### Pressure needed for a target Young's modulus of BaSnO3 (cubic perovskite)

For BaSnO3 (cubic perovskite), the Young's modulus depends on the pressure. Runs with PBEsol in VASP find the pressure that gives 276.18 GPa, within 4.00 GPa. The available settings are 0, 5, 10 and 20 GPa. No other setting can be run.

At 0 GPa, the first run gives 238.30 GPa.

The first run used a setting at one end of the range. Its value was too low. Only settings on one side remain. The next run uses 10 GPa. It gives 284.60 GPa.

The results at 0 GPa and 10 GPa bracket the target. So 5 GPa is next. Result: 262.37 GPa.

Settings 5 GPa and 10 GPa are neighbours. Their results bracket 276.18 GPa, but neither lies within the tolerance. No setting in between is available. Best result: 10 GPa, with 284.60 GPa. Estimate from a straight line: about 8.1 GPa.